### Finding a target work function among films that contain antimony

Among 11 films that contain antimony, one with a work function of 4.622 eV (tolerance 0.040 eV) is wanted. Candidates are calculated singly with PBE in VASP 6.6.1.

Previous calculations provide the mean nearest-neighbour distance of every candidate, as listed below.

| candidate | crystal structure | film | mean nearest-neighbour distance (Å) |
|---|---|---|---|
| Ni2Sb3As(100) | – | 10 Å, As at the surface | 2.432 |
| Cu3Ag2Au3Sb4(10-10) | – | 11 Å, Ag at the surface | 2.657 |
| Mo3SbP2(11-20) | – | 10 Å, Sb at the surface | 2.491 |
| LuScBiSb(11-20) | R3m | 8.6 Å | 2.933 |
| B3SbP2(11-20) | P3m1 | 10.2 Å | 1.989 |
| GdFe2Sb2(101) | I4/mmm | 3.8 Å | 2.611 |
| Ba4Al2SbP(010) | – | 10 Å, P at the surface | 3.039 |
| Cu2Sb(100) | P4/nmm | 8.1 Å | 2.560 |
| MnSb(10-10) | NiAs type | 3.5 Å | 2.685 |
| In2Ni2AuSb2(001) | – | 10 Å, Au at the surface | 2.639 |
| CaSb2(010) | – | 9 Å, Ca at the surface | 3.011 |

For films that contain antimony, earlier results link a larger mean nearest-neighbour distance to a smaller work function in most cases. This trend guides which candidate is tried next.

We start with MnSb(10-10). Its work function comes out as 4.479 eV. The value falls short. GdFe2Sb2(101), with a smaller mean nearest-neighbour distance of 2.611 Å, is tried next and gives 4.279 eV. GdFe2Sb2(101) goes against the rule of thumb: its result is further from the target, so other factors besides the mean nearest-neighbour distance matter. Since the value is too low, we choose Ni2Sb3As(100), whose mean nearest-neighbour distance is smaller at 2.432 Å. The result is 4.713 eV. A linear estimate from the last two results points to a mean nearest-neighbour distance near 2.470 Å. The closest remaining candidate is Mo3SbP2(11-20), at 2.491 Å, with a result of 4.617 eV. This crystal matches the target of 4.622 eV, and the search ends after four runs.